## Screening crystals of two elements for a target mean nearest-neighbour distance

The task is to identify, among 9 crystals of two elements, one with a mean nearest-neighbour distance of 1.90 Å within 0.04 Å. Calculations with LDA in VASP are carried out for one candidate at a time.

The known values of mean atomic mass for the candidates are collected in the table below.

```
candidate  structure  mean atomic mass (u)
HgTe       rock salt                164.09
La3Si2        P4/mbm                 94.58
Si2C            P3m1                 22.73
VAl3          I4/mmm                 32.97
NiW2        fluorite                142.12
Al3Cd5          F222                 80.37
TaGe3         I4/mmm                 99.71
TaNb            R-3m                136.93
V2N         I4_1/amd                 38.63
```

The choice among the candidates draws on earlier results for crystals of two elements, in which those with a higher mean atomic mass mostly also have a larger mean nearest-neighbour distance. The first candidate is NiW2, whose mean nearest-neighbour distance comes out as 2.45 Å. As the value is too high, the search moved to a lower mean atomic mass, taking Al3Cd5 (80.37 u). The outcome was 2.85 Å. The result for Al3Cd5 did not follow the rule of thumb and moved away from the target. The mean atomic mass is therefore not the sole determinant, and the search continues. As the value is too high, the search moved to a lower mean atomic mass, taking Si2C (22.73 u). The outcome was 1.93 Å. The result matches the target of 1.90 Å, so this is the crystal that was looked for.